The target is a volume per atom of 9.78 Å³ for ScAlN2 (C2/m), within 0.01 Å³, and the setting to find is the strain along [001] under uniaxial stress. The runs used PBEsol in the unnamed code. The available settings for runs are -3, -2, -1 and 0 %, and no others.

Run one, at −1 %: 9.76 Å³. The value so far is too low. Since stretching a crystal usually gives it more volume, the next run was 0 %, which gave 9.82 Å³. There is no setting that meets 9.78 Å³ within the tolerance. The results for the neighbouring settings −1 % and 0 % lie on either side of it, and neither is close enough. −1 % is the closer one, at 9.76 Å³. Joining the two results with a straight line gives about −0.7 % for the target.